Question: at which share of Ga replaced by Al does the lattice parameter a of Ga6SbAs3P2 (Cm) reach 14.9703 Å, within 0.0100 Å? Calculations with GFN1-xTB in tblite are used to answer it. For this search, runs are limited to 0, 33.3, 50, 83.3 and 100 %.

At 100 %, the first calculation yields 14.7362 Å. Because the starting setting lies at the edge of the range and its result is too low, the remaining settings all lie on one side. Of these, 50 % is run next and yields 14.9466 Å. The previous step went the right way but fell short. At 33.3 %, further along, the result is 15.0027 Å. Final state of the search: no setting within the tolerance. The results for the neighbouring settings 33.3 % and 50 % enclose 14.9703 Å. Of the two, 50 % comes closest, at 14.9466 Å. The straight-line estimate for reaching the target is about 43 %.